The question here is simple: which biaxial strain in the (001) plane gives Cu2AgAu3Sn2 (Pm) a mean nearest-neighbour distance of 2.660 Å, to within 0.003 Å? We answer it step by step with PET-MAD-S 1.6 calculations in UPET. We are limited to a fixed set of settings here, namely -3, -1.5, 0, +1.5 and +3 %, so no other values can be chosen.

At 0 %, the first run comes out at 2.683 Å. At the moment the value is too high. It helps to recall that stretching a crystal usually moves its atoms apart. Following this, we choose -1.5 %, and the result is 2.673 Å. Fitting a straight line to the last two runs puts the target at about -3.5 %. Running at the nearest available setting, -3 %, we obtain 2.658 Å. That is close enough to the target of 2.660 Å, and we can stop.